We seek the biaxial strain in the (001) plane at which NiSi2 (fluorite) has a Fermi velocity of 6.662 ×10⁵ m/s, within 0.003 ×10⁵ m/s. The answer comes from PBEsol calculations in VASP 6.6.1. Only the settings -1, 0, +1 and +2 % are available for runs.

A first run at 0 % gives 6.649 ×10⁵ m/s. The value is too low. A single run gives no direction, so we try +1 %. The result is 6.657 ×10⁵ m/s. The last two runs suggest, on a straight line, about +1.6 %. So the next run is at +2 %, the nearest setting. It gives 6.671 ×10⁵ m/s. Between the neighbouring settings +1 % and +2 %, the result passes the target of 6.662 ×10⁵ m/s. Neither result is within the tolerance. The closest value is 6.657 ×10⁵ m/s, from +1 %. A straight line between the two points meets the target at about +1.4 %.